At what share of Sn replaced by Si does the mean nearest-neighbour distance of MgSnN2 (R3m) reach 1.9426 Å, within 0.0100 Å? Calculations with PET-OMAD-S in UPET answer this. The available settings are 0, 25, 50, 75 and 100 %. No others can be computed.

At 100 %, the result is 1.7871 Å. The value from the first run is too low. That run used an extreme setting, so every remaining setting lies on one side. We try 50 % next and get 1.8734 Å. By a linear estimate, the target lies at about 10 %. The closest available setting is 0 %, and it gives 2.0481 Å. A linear estimate from the last two points gives about 30 %. We run the closest available setting, 25 %, and get 1.9404 Å. That is within the tolerance, so no further run is needed. Total: four runs.